Target Poisson's ratio for NaCl (rock salt): scan of share of Cl replaced by I

At which share of Cl replaced by I does the Poisson's ratio of NaCl (rock salt) reach 0.2710 within 0.0004? Determined by calculations with PBEsol in VASP 6.6.1. Only the settings 0, 25, 75 and 100 % are available for runs.

At 100 %: 0.2722.

With the value from the extreme setting too high, the search moves inward to 75 %, which gives 0.2712.

That matches 0.2710 within tolerance, and the search stops here, after two runs.